Which pressure gives Cd4SeS3 (P3m1) a lattice parameter c of 13.333 Å? A deviation of up to 0.030 Å is accepted. The lattice parameter c is calculated with PBE in the unnamed plane-wave code. Runs are possible only at 0, 2, 4 and 8 GPa.

The first setting tried is 4 GPa. It yields 13.531 Å.
The value so far is too high. Since pressure usually shortens the lattice parameters, the next setting is 8 GPa. It gives 13.314 Å.
That is within the tolerance, so no further run is needed. Total: two runs.